# Setting the volume per atom of Tl3AsS3 (R3m) by biaxial strain in the (0001) plane

The volume per atom of Tl3AsS3 (R3m) depends on the biaxial strain in the (0001) plane. Target: 26.225 Å³, tolerance 0.040 Å³. Each run is a vdW-DF-cx calculation in SIESTA. The run grid is fixed at -1.6, -0.8, 0, +0.8 and +1.6 %. Points between these settings cannot be run.

We begin at 0 % and get 26.043 Å³. The value so far is too low. Since stretching a crystal usually gives it more volume, the next setting is +1.6 %. It gives 26.422 Å³. A linear estimate puts the target near +0.77 %. The run at +0.8 %, the nearest available, gives 26.236 Å³. That meets the target of 26.225 Å³ within the tolerance. No further runs are needed.